**Finding the share of Ge replaced by Zr for a target volume per atom in Si3Ge3N8 (R-3m)**

For Si3Ge3N8 (R-3m), the share of Ge replaced by Zr is varied until the volume per atom reaches 9.18 Å³, within 0.08 Å³. Each value comes from PBEsol in GPAW. Runs are only possible at the settings 0, 33.3, 66.7 and 100 %.

The first run, at 100 %, gives 10.82 Å³.

33.3 % is tried next and gives 9.80 Å³. It was the only direction left, because the first run used an extreme setting and its value was too high.

This moves toward the target without reaching it. Going on to 0 % gives 9.16 Å³.

That is close enough to the target of 9.18 Å³, and no further runs are needed.